### Which of the crystals of two elements has the required lattice thermal conductivity at 300 K

The aim is to find, among 9 crystals of two elements, one with a lattice thermal conductivity at 300 K of 224.5 W/(m K) to within 30.0 W/(m K). Each candidate was calculated in turn with r2SCAN+rVV10 in VASP.

Known values of the mean atomic mass for the candidates are as follows.

| candidate | structure | mean atomic mass (u) |
|---|---|---|
| BN | R3m | 12.41 |
| AlS | R-3m | 29.52 |
| InS | R-3m | 73.44 |
| BS | R-3m | 21.44 |
| GaS | R-3m | 50.89 |
| BN | zinc blende | 12.41 |
| MoTe2 | P6_3/mmc | 117.05 |
| BN | P6_3/mmc | 12.41 |
| BN | wurtzite | 12.41 |

The choice is guided by earlier results for crystals of two elements: in these, a higher mean atomic mass usually comes with a lower lattice thermal conductivity at 300 K.

The search starts with MoTe2, giving 18.6 W/(m K). Too low. A lower mean atomic mass should help, so GaS (50.89 u) comes next, giving 23.0 W/(m K). Below the target, hence a lower mean atomic mass: AlS, with 29.52 u, gives 30.5 W/(m K). That is too low, so next is a crystal with a lower mean atomic mass: BN (R3m), at 12.41 u. It gives 241.2 W/(m K). This meets the target of 224.5 W/(m K), so it is the crystal in question.